The goal is a volume per atom of 23.22 Å³ for MnHgS2 (Cm), within 0.03 Å³. We vary the biaxial strain in the (001) plane and calculate each setting with PBE in VASP. Only -2.4, -1.6, -0.8 and 0 % are available as settings for the runs.

Our first run uses 0 % and returns 23.88 Å³.

So far the result is too high. We know that stretching a crystal usually gives it more volume, so the next run uses -1.6 % and gives 23.44 Å³.

The linear estimate from the last two runs points to about -2.40 %, so we run the nearest setting, -2.4 %, and get 23.21 Å³.

That is within the tolerance, so no further runs are needed.

The table below lists every run described above, in the order we made them.

```
strain (%)  volume per atom (Å³)
0                          23.88
-1.6                       23.44
-2.4                       23.21
```